Finding the pressure that gives Rh (fcc) the wanted density

For Rh (fcc), we look for the pressure at which the density comes to 12.848 g/cm³, allowing 0.040 g/cm³ either way. We use PBEsol in VASP 6.6.1 for each calculation. The available settings are 0, 5, 10, 15 and 20 GPa, and runs can only be done at these values.

At 0 GPa, the first calculation gives 12.664 g/cm³. So far the value is too low. Here some physics helps: pressure raises the density. Following that, we try 10 GPa and get 13.064 g/cm³. With a straight line through the two latest results, we expect the target near 4.6 GPa. The nearest setting we have is 5 GPa, and there we get 12.870 g/cm³. Good, that lies within the tolerance of the target value. The search ends here.